Here we search among 15 crystals that contain germanium for one with a maximum zone-centre phonon frequency without LO shift of 337.84 cm⁻¹, within 20.00 cm⁻¹. Each candidate is calculated in turn with PBE in GPAW 26.7.0. For each candidate, the volume per atom is available from previous calculations and is listed below.

\begin{tabular}{lrr}
\hline
candidate & structure & volume per atom (Å³) \\
\hline
Si5Ge3 & Cmm2 & 21.7 \\
SrMoGeO6 & P312 & 13.8 \\
ZrGeO4 & P-4m2 & 10.9 \\
Cu2GeO2 & C2/c & 13.4 \\
Si5Ge & Pmma & 21.0 \\
Si2Ge & P-3m1 & 21.5 \\
Mg2CuGe & F-43m & 17.6 \\
BaAlGe & P-6m2 & 28.9 \\
NbGeAsO6 & P312 & 12.6 \\
Si2GeC & P-4m2 & 15.4 \\
GeSnO4 & P-4m2 & 11.1 \\
Ge2Se3S & C2 & 28.4 \\
GeS & R3m & 20.8 \\
HfSi2GeO8 & I-4m2 & 10.5 \\
GaGe & zinc blende & 24.6 \\
\hline
\end{tabular}

To choose the next candidate, we rely on a trend seen in earlier results for crystals that contain germanium: a larger volume per atom mostly comes with a lower maximum zone-centre phonon frequency without LO shift. For the first candidate, GeSnO4, the calculation gives 736.67 cm⁻¹. Too high, so we move to a larger volume per atom and try Si5Ge3 (21.7 Å³). Its result is 472.58 cm⁻¹. Going by a linear estimate through the last two results, the target lies at a volume per atom near 27.1 Å³. Among the remaining crystals, Ge2Se3S is closest with 28.4 Å³, and it gives 352.30 cm⁻¹. So this is the crystal in question, and no further candidates need to be checked.